Which biaxial strain in the (001) plane brings the band gap of Y2O3 (Ia-3) to 4.680 eV, give or take 0.010 eV? Runs with r2SCAN in GPAW settle it. The available runs cover -1.2, 0, +1.2 and +2.4 % and nothing in between.

Starting from +2.4 %, the calculation gives 4.504 eV.

The search began at one boundary of the settings, where the value proved too low. Moving to the only side left, it tries 0 % and finds 4.679 eV.

The value meets the target of 4.680 eV within the tolerance. The search is complete after two runs.